**Value of the share of Te replaced by S for a chosen density in Te (Pm-3m)**

Calculations with optB88-vdW in SIESTA are used to find the share of Te replaced by S that brings the density of Te (Pm-3m) to 5.4 g/cm³, within 0.2 g/cm³. Calculations are available only at the following settings: 0, 37.5, 75 and 100 %.

The first run, at 0 %, gives 6.3 g/cm³.

Because the first setting lay at the limit of the range and the value came out too high, only one side is left to search. The run at 37.5 % gives 5.5 g/cm³. This is within the tolerance, which ends the search after two runs.